**Which biaxial strain in the (001) plane gives NiF2 (rutile) the wanted in-plane stress**

This search sought the biaxial strain in the (001) plane giving NiF2 (rutile) an in-plane stress of 1.716 GPa, within 0.400 GPa. All runs used PBEsol with GPAW. Runs were possible only at -2.4, -1.2, +1.2 and +2.4 %.

The search started at -2.4 %, which gave -4.439 GPa.

It is known that more stretching needs more tensile stress. Because the current value was too low, +1.2 % was chosen next. It gave 1.990 GPa.

This was within the tolerance, and the search for 1.716 GPa ended after two runs.

Interpolating between runs, exactly 1.716 GPa would have been reached at about +1.05 %.